# Candidate selection for a required ionisation energy among films that contain silicon

This memo sets out a search among 10 films that contain silicon for an ionisation energy of 8.447 eV within 0.100 eV, calculating one candidate at a time with PBE+D3(BJ) in VASP. Before these calculations, all structures had been relaxed using PBE.

Earlier calculations give the following values of band gap for the candidates.

| candidate | crystal structure | film | band gap (eV) |
|---|---|---|---|
| SiSn(100) | Pmma | 6.3 Å, H-capped | 1.3 |
| Si4SeO7(110) | – | 12 Å, Se at the surface | 2.7 |
| SiGe2C(11-20) | P3m1 | 7.2 Å | 0.2 |
| Si4SO7(110) | – | 12 Å, S at the surface | 3.1 |
| MgSiO3(100) | C2/m | 5.2 Å | 2.8 |
| SnSiO4(110) | I4_1/amd | 4.6 Å | 1.7 |
| SiO2(0001) | P3_221 | 9.2 Å | 3.5 |
| Si2Ge2SnC(010) | Cm | 7.4 Å | 0.3 |
| Si5SnC6(10-10) | P31m | 14.3 Å | 1.7 |
| Si2GeSn3(010) | Imm2 | 8.6 Å, H-capped | 0.2 |

Among films that contain silicon, a larger band gap has generally gone with a higher ionisation energy in earlier results, and the search is steered accordingly.

SiGe2C(11-20) was calculated first and gives 4.703 eV.

The value falls short of the target. We therefore moved to SiO2(0001), whose band gap is larger at 3.5 eV, and obtained 8.389 eV.

This crystal fits the target, and the search stops here.